Using PET-OMAD-S in UPET, we look for the strain along [1-100] under uniaxial stress that gives SrZrPd2Bi2 (R3m) a volume per atom of 24.72 Å³, within 0.01 Å³. For this question the available settings are -1, -0.5, 0, +0.5 and +1 %, and the answer must be drawn from among them.

The first run, at 0 %, gives 24.76 Å³. The value so far is too high. Since stretching a crystal usually gives it more volume, the next setting lies on the side that corrects this, and it is -1 %. It gives 24.68 Å³. A straight line through the last two points meets the target at about -0.50 %. The nearest available setting, -0.5 %, yields 24.72 Å³. The target of 24.72 Å³ is thus met within the tolerance, and the search ends.